Which of 12 crystals that contain oxygen has a density of 5.154 g/cm³, within 0.200 g/cm³? The density is calculated with PBE+D3(BJ) in the unnamed plane-wave code, one candidate at a time. The table below gives the known mean atomic mass of every candidate.

```
candidate            mean atomic mass (u)
H14C4N10Cl2O (P1)                    9.33
BaTiO3 (R3m)                        46.64
Ti2O (CdI2 type)                    37.24
H4C2O (P2_1/c)                       6.29
CoO (R-3m)                          37.47
Hf2Pd2Se2Br2O3 (P1)                 85.05
SiO2 (C2/m)                         20.03
NiO2 (C2/m)                         30.23
Sn2SeO (R-3m)                       83.10
Ba2HfO4 (I4/mmm)                    73.88
CoO (WC type)                       37.47
Cu2O (Pn-3m)                        47.70
```

The choice is guided by earlier results for crystals that contain oxygen: in these, a higher mean atomic mass mostly accompanies a higher density. The search begins with H4C2O. Its density is calculated as 1.153 g/cm³. Since the result is too low, Cu2O is chosen next for its higher mean atomic mass of 47.70 u. The result is 6.178 g/cm³. The value lies above the target. The next candidate has a lower mean atomic mass: Ti2O, at 37.24 u, which gives 5.206 g/cm³. This matches the target of 5.154 g/cm³ within the tolerance, so the search is complete.